The mean nearest-neighbour distance of 11 crystals of space group P3m1 is calculated one candidate at a time, with PBE+D3(BJ) in GPAW 26.7.0, until one reaches 2.761 Å within 0.010 Å.

Each candidate is listed with its known mean atomic mass:

<table>
<tr><th>candidate</th><th>mean atomic mass (u)</th></tr>
<tr><td>ZrSnSe3S</td><td>79.8</td></tr>
<tr><td>W2MoSnS8</td><td>69.9</td></tr>
<tr><td>Ga8Te2Se5S</td><td>77.5</td></tr>
<tr><td>Mo2TeSe2S</td><td>84.9</td></tr>
<tr><td>HfSbCl</td><td>111.9</td></tr>
<tr><td>CdTe</td><td>120.0</td></tr>
<tr><td>HfVPtTe6</td><td>132.2</td></tr>
<tr><td>BSbP2</td><td>48.6</td></tr>
<tr><td>Ta2WMoS8</td><td>74.8</td></tr>
<tr><td>ZrHfSnS6</td><td>64.5</td></tr>
<tr><td>GaAgSb2Se5</td><td>90.7</td></tr>
</table>

Within crystals of space group P3m1, earlier results show mean atomic mass and mean nearest-neighbour distance mostly rising together, a higher mean atomic mass with a larger mean nearest-neighbour distance. This guides the search.

The search starts with BSbP2, which gives 2.226 Å.

The value lies below the target, so HfVPtTe6 is chosen for its higher mean atomic mass, 132.2 u. It yields 2.754 Å.

This meets the target within the tolerance, so the search ends here with this crystal.